### Searching crystals that contain gallium for a target Debye temperature

Which of 12 crystals that contain gallium has a Debye temperature of 314 K, within 20 K? We calculate the Debye temperature for one candidate at a time, with PET-MAD-S 1.6 in UPET.

For each candidate, earlier calculations provide the volume per atom. We list these values below.

| candidate | volume per atom (Å³) |
|---|---|
| GaCuS2 (I-42d) | 18.6 |
| Al2Ga4SbAs3P2 (Cm) | 22.9 |
| Al2GaAs2P (I-4m2) | 22.1 |
| AlGa3In4N8 (P-4) | 13.2 |
| Ga2InB2N5 (I-4m2) | 9.6 |
| Al3GaPN3 (Cm) | 12.7 |
| Ga2InB3As2P4 (P1) | 17.2 |
| Ga4Sb3As (P-43m) | 27.3 |
| Al2Ga3InN6 (Cm) | 11.7 |
| ScAl2GaN4 (R-3m) | 9.2 |
| SrAl2GaSi (P-3m1) | 23.3 |
| AlGaIn2Sb4 (R3m) | 32.1 |

The choice follows a trend from earlier results for crystals that contain gallium: a larger volume per atom mostly comes with a lower Debye temperature.

The first candidate is Ga4Sb3As. Its Debye temperature comes out as 265 K. Below the target. Next comes Al2Ga4SbAs3P2, with a smaller volume per atom of 22.9 Å³. It gives 351 K. A straight line through the two latest results points to a volume per atom near 24.8 Å³. The remaining candidate closest to this is SrAl2GaSi (23.3 Å³). The calculation yields 300 K. So this crystal is the one we want. The search ends.